**Screening crystals of four elements for a chosen effective hole mass**

We search 10 crystals of four elements for one with an effective hole mass of 0.83 mₑ, within 0.05 mₑ. Each candidate is calculated separately with PBE in VASP.

Here is the band gap of each candidate, taken from earlier calculations.

| candidate | band gap (eV) |
|---|---|
| Sc4Se2SO3 (C2) | 0.8 |
| Zr2SiSnO8 (I-4m2) | 3.4 |
| ZrSi2GeO8 (P2/m) | 1.4 |
| Ga2B3PN4 (Imm2) | 1.0 |
| AlGa2P2N (Cm) | 0.4 |
| KBa4P3O (I4/mcm) | 1.3 |
| BaZrAg2Te4 (Cmm2) | 1.3 |
| Si2GeSnO8 (Immm) | 2.1 |
| Ga2In4AsP5 (Pm) | 0.3 |
| YSc2AlN4 (C2/m) | 0.4 |

We use a trend from earlier results for crystals of four elements: where the band gap is larger, the effective hole mass is mostly larger.

1. We start with Zr2SiSnO8, which gives 3.53 mₑ.
2. Above target. Sc4Se2SO3 has a smaller band gap, 0.8 eV, and gives 0.63 mₑ.
3. From the last two results, a straight line gives about 1.0 eV for the band gap. We take Ga2B3PN4 (1.0 eV) and get 0.40 mₑ.
4. This breaks the rule of thumb: Ga2B3PN4 lands further from the target. The band gap is only a rough guide. The search goes on. Since the result is too low, the next candidate has a larger band gap: ZrSi2GeO8, at 1.4 eV, giving 1.61 mₑ.
5. Since the result is too high, the next candidate has a smaller band gap: KBa4P3O, at 1.3 eV, giving 0.83 mₑ.

That matches 0.83 mₑ. The search ends after five runs.